Which of 11 crystals of space group P3m1 has a phonon-limited resistivity at 300 K of 24 μΩ cm, within 2 μΩ cm? The phonon-limited resistivity at 300 K is calculated with PBEsol in the unnamed code, one candidate at a time.

The table below lists the Drude plasma energy for each candidate, taken from earlier calculations.

| candidate | Drude plasma energy (eV) |
|---|---|
| AgAu | 8.441 |
| NbAlC2 | 2.597 |
| InAuPdSb | 5.933 |
| TaWMo | 7.288 |
| TaVMoP3 | 3.389 |
| CuAgIrRu | 6.183 |
| CuRh | 5.830 |
| Ta3NbN2 | 5.969 |
| In3AsN2 | 2.312 |
| HfNbSi | 4.430 |
| NbVN2 | 3.242 |

Among crystals of space group P3m1, a higher Drude plasma energy mostly goes with a lower phonon-limited resistivity at 300 K, according to earlier results. This helps us choose the next candidate. A calculation for NbVN2 comes first and yields 76 μΩ cm. The result is above the target. The next candidate should have a higher Drude plasma energy, so we take AgAu (8.441 eV) and obtain 3 μΩ cm. Drawing a straight line through the last two points, we expect the target near a Drude plasma energy of 6.945 eV. The closest remaining candidate is TaWMo, at 7.288 eV, which yields 4 μΩ cm. The result is below the target. The next candidate should have a lower Drude plasma energy, so we take CuRh (5.830 eV) and obtain 12 μΩ cm. A straight line through the last two results puts the target at a Drude plasma energy of about 3.643 eV. Of the remaining crystals, TaVMoP3 comes nearest (3.389 eV), and it gives 23 μΩ cm. This crystal meets the requirement, and we stop here after five runs.